### Strain along [11-20] under uniaxial stress as a control on the minimum direct gap of MoS2 (R3m)

We ask at which strain along [11-20] under uniaxial stress the minimum direct gap of MoS2 (R3m) reaches 1.70 eV, within 0.01 eV, and answer with PBE+D3(BJ) calculations in VASP. Runs are available at 0, +0.8, +1.6 and +2.4 % and at no other setting.

The search begins at 0 %, which gives 1.77 eV.

With the first run at an end setting already too high, the search continues in the one direction left open. It tries +1.6 % and obtains 1.70 eV. This falls inside the tolerance, and no further run is needed.